The task is to find, among 13 crystals of space group R3m that contain carbon, a crystal with a Fermi velocity of 3.111 ×10⁵ m/s, within 0.200 ×10⁵ m/s. Each candidate is calculated in turn with rev-vdW-DF2 in CP2K 2026.2.

From earlier calculations we already know the mean nearest-neighbour distance of each candidate:

```
candidate  mean nearest-neighbour distance (Å)
TaSiC2                                  1.7791
HfSiSnC                                 2.2291
TiTaC2                                  2.0536
NbSiC2                                  1.7709
SiSnPbC                                 2.2779
ZrHfCN                                  2.2851
ZrTiCN                                  2.2070
TiTaCN                                  2.1580
SnGeSiC                                 2.1679
ZrNbCN                                  2.2453
SiGe2C                                  2.1328
TiVCN                                   2.0829
ZrWBC                                   2.2447
```

Among crystals of space group R3m that contain carbon, a larger mean nearest-neighbour distance has mostly gone with a higher Fermi velocity in earlier results, which helps us decide what to try. Our first calculation is for ZrWBC, and it gives a Fermi velocity of 4.628 ×10⁵ m/s. That is too high, so the next candidate should have a smaller mean nearest-neighbour distance: SiGe2C, with 2.1328 Å. It gives 7.974 ×10⁵ m/s. The result for SiGe2C moved away from the target, against the rule of thumb, so the mean nearest-neighbour distance is not all that counts. The search goes on. With the result above the target, the next choice is NbSiC2, which has a smaller mean nearest-neighbour distance of 1.7709 Å. Its result is 2.979 ×10⁵ m/s. The search stops at NbSiC2, which gives 2.979 ×10⁵ m/s and so meets the target. It took three runs.